**Searching crystals of space group P3m1 for a chosen maximum zone-centre phonon frequency without LO shift**

The task is to find which of 10 crystals of space group P3m1 comes to a maximum zone-centre phonon frequency without LO shift of 760 cm⁻¹, allowing 20 cm⁻¹. The candidates are calculated with LDA in VASP 6.6.1, one at a time. The mean nearest-neighbour distance of each candidate is already known from earlier calculations and is listed in the table below.

| candidate | mean nearest-neighbour distance (Å) |
|---|---|
| LiBSe2 | 2.079 |
| Al6As5P | 2.420 |
| GaBSbAs | 2.241 |
| CaZnSeS | 2.455 |
| Al2GaSbP2 | 2.395 |
| Mg2TeS | 2.511 |
| Hg2SeS | 2.565 |
| AlGa2As3 | 2.432 |
| Zn2TeS | 2.378 |
| SiPbC2 | 1.991 |

Among crystals of space group P3m1, the maximum zone-centre phonon frequency without LO shift has mostly been found to decrease as the mean nearest-neighbour distance becomes larger in earlier results, so this helped decide which candidate to try next.

For the first candidate, Mg2TeS, the calculated maximum zone-centre phonon frequency without LO shift is 353 cm⁻¹. Since the result is below the target, a crystal with a smaller mean nearest-neighbour distance is chosen next. This is LiBSe2, whose mean nearest-neighbour distance is 2.079 Å, and it gives 798 cm⁻¹. This is too high, so the next candidate has a larger mean nearest-neighbour distance: GaBSbAs, with 2.241 Å. It gives 724 cm⁻¹. Taking the results so far together with the rule that guided the search, the crystal we were looking for should have a mean nearest-neighbour distance between 2.079 Å and 2.241 Å. None of the remaining candidates falls in that range, so the search ends here without a match. The closest result was that of GaBSbAs, at 724 cm⁻¹.